For SiSn (wurtzite), the question is at which biaxial strain in the (0001) plane the density reaches 4.384 g/cm³, within 0.010 g/cm³. Calculations with PET-OMAD-S in UPET answer it one run at a time. It helps to keep in mind that the calculations cover just 0, +1, +2 and +3 %, and nothing beyond these settings.

The search opens at 0 %, with a result of 4.535 g/cm³. It is known that stretching a crystal usually lowers its density. Because the result obtained so far is too high, the next run uses +1 %, and it yields 4.471 g/cm³. A linear estimate from the last two runs puts the target near +2.4 %. The nearest setting we can use is +2 %, and it yields 4.407 g/cm³. That was a move in the right direction, though it fell short. Going further, to +3 %, gives 4.344 g/cm³. The target of 4.384 g/cm³ falls in the gap between two neighbouring settings, +2 % and +3 %. Both results stay outside the tolerance, so no setting qualifies. The best available is +2 %, giving 4.407 g/cm³, while a straight-line estimate between the two points to about +2.4 %.